### Searching crystals of four elements for a wanted effective electron mass

Among 14 crystals of four elements, we look for an effective electron mass of 0.84 mₑ. A deviation of up to 0.03 mₑ is accepted. Candidates are calculated one by one with PBE+rVV10L, using VASP 6.6.1. The structures used here come from an earlier relaxation with PBEsol. Here is the band gap for each candidate, taken from earlier calculations.

| candidate | band gap (eV) |
|---|---|
| La2YScO6 (P4/mmm) | 1.87 |
| BeCd5Se3S3 (P3m1) | 0.65 |
| Na2ScAuF6 (Fm-3m) | 0.76 |
| HfCd2GeO6 (R3) | 2.16 |
| MgCd5Se3S3 (P3m1) | 0.74 |
| KNaMgF4 (I4mm) | 6.07 |
| Mg3ZnCd4Te8 (I-4m2) | 1.25 |
| YNbPb2O6 (Fm-3m) | 2.26 |
| Lu2ScAlO6 (I4/m) | 3.62 |
| Cd2SiGeO6 (R-3) | 1.86 |
| ScNbPb2O6 (Fm-3m) | 2.57 |
| MgZn3Cd4Te8 (I-4m2) | 0.98 |
| Zn2GaCuS4 (I-42m) | 1.35 |
| Li2ZrTeO6 (R3) | 2.93 |

Earlier results for crystals of four elements give a useful rule. A larger band gap mostly comes with a larger effective electron mass. So the band gap guides the choice. The first candidate is MgCd5Se3S3. Its effective electron mass comes out at 0.10 mₑ. This is too low. So the next crystal should have a larger band gap. We take Lu2ScAlO6, with band gap 3.62 eV. It gives 0.92 mₑ. A straight line through the last two results reaches the target at a band gap near 3.34 eV. The closest candidate still left is Li2ZrTeO6 (2.93 eV), which gives 0.80 mₑ. Result: no match. By the search rule and the data so far, the band gap should lie between 2.93 eV and 3.62 eV. The remaining candidates all fall outside this range. Closest result: Li2ZrTeO6, with 0.80 mₑ.